Using MACE-MPA-0+D3(BJ) in MACE, we look for the pressure at which Al3In2As3P2 (R3m) has a lattice parameter c of 48.389 Å, give or take 0.070 Å. The workflow can run calculations only at 0, 2, 4 and 8 GPa.

The search begins with a run at 0 GPa, which gives 49.866 Å.
The current value is too high. Since pressure usually shortens the lattice parameters, the next setting has to lie on the side that corrects this, which is 2 GPa. It gives 49.440 Å.
A straight line through the last two runs reaches the target at about 6.9 GPa. The nearest setting available is 8 GPa, which gives 48.369 Å.
The result is within the tolerance, which ends the search.

For reference, all of the runs are collected here in the order they were carried out.

| pressure (GPa) | c (Å) |
|---|---|
| 0 | 49.866 |
| 2 | 49.440 |
| 8 | 48.369 |